**Finding a wanted minimum direct gap among crystals of three elements**

Among 11 crystals of three elements, you look for a minimum direct gap of 1.461 eV, with a tolerance of 0.100 eV. The calculations run one by one in VASP 6.6.1 with rev-vdW-DF2.

The following table shows, for each candidate, the volume per atom that earlier calculations report.

| candidate | volume per atom (Å³) |
|---|---|
| MgGa2Se4 (R-3m) | 24.48 |
| SnBi2Te4 (R-3m) | 34.09 |
| GeSnO2 (Pma2) | 16.70 |
| Sn2OF2 (C2/m) | 18.67 |
| Ge2Sb2S5 (P-3m1) | 22.35 |
| TiGeO4 (P-4m2) | 9.93 |
| B8PN7 (Fmm2) | 9.76 |
| AlB2N3 (R-3c) | 10.32 |
| MgSn2O3 (P4mm) | 17.97 |
| GaB5N6 (P-62m) | 9.64 |
| Sn7PbO8 (Cm) | 18.10 |

We pick candidates with a simple rule that holds for crystals of three elements: a larger volume per atom usually comes with a smaller minimum direct gap.

1. You start with GaB5N6, which gives 3.822 eV.
2. To bring the value down, you take MgGa2Se4, with a larger volume per atom (24.48 Å³), and obtain 0.169 eV.
3. From a linear estimate, the target sits at a volume per atom of about 19.23 Å³. Sn2OF2, with 18.67 Å³, is the nearest candidate left and gives 2.563 eV.
4. A linear estimate from the last two results points to a volume per atom near 21.34 Å³. The closest remaining candidate is Ge2Sb2S5 (22.35 Å³), which yields 0.379 eV.

None of the untried candidates has a volume per atom between 18.67 Å³ and 22.35 Å³, the range that the results and the search rule point to. The search therefore ends without a match after four runs. The closest value comes from Ge2Sb2S5: 0.379 eV.